### Setting the density of VO2 (I4/m) by variation of pressure

For VO2 (I4/m), the pressure is varied until the density comes to 4.3 g/cm³ within 0.1 g/cm³. Method: PBE, program: VASP. Runs are possible only at the following settings: 0, 5, 10 and 15 GPa.

The search begins at 5 GPa, which gives 4.0 g/cm³. Because pressure raises the density, and the value obtained so far is too low, the search was moved to 10 GPa. This run gave 4.1 g/cm³. The value moved toward the target without reaching it. At 15 GPa, further along, 4.3 g/cm³ is obtained. This is within the tolerance, and the search ends.

A record of all runs, in chronological order, is given below.

```
pressure (GPa),density (g/cm³)
5,4.0
10,4.1
15,4.3
```